Here there are 11 crystals that contain aluminium, and the goal is the one whose effective hole mass comes to 0.17 mₑ, within 0.03 mₑ. Each candidate is calculated separately with r2SCAN, using the unnamed plane-wave code. The earlier calculations give us the band gap of every candidate, as the table shows:

| candidate | band gap (eV) |
|---|---|
| LuAlGa2O6 (R3) | 4.3 |
| ScAlIn4As6 (P3m1) | 0.9 |
| LaLuAl2O6 (R32) | 5.4 |
| Al3Ga2InSb4P2 (C2) | 0.6 |
| AlGa3P2N2 (Cm) | 0.7 |
| ScAl3N4 (Pm-3m) | 2.6 |
| LiAl2AgTe4 (I-4) | 2.4 |
| Al5Ga6InSb9As3 (Cm) | 0.6 |
| Sc2AlN3 (C2/m) | 0.9 |
| AlAuS2 (I-42d) | 1.3 |
| Al5InAs6 (C222) | 1.8 |

Earlier results for crystals that contain aluminium show that a larger band gap mostly goes with a larger effective hole mass, and we use that to pick the next candidate. The first candidate is AlAuS2, with an effective hole mass of 0.77 mₑ. We're above the target, so we pick Al3Ga2InSb4P2, whose band gap of 0.6 eV is smaller. That gives 0.17 mₑ. That settles it: this crystal is the one we were looking for.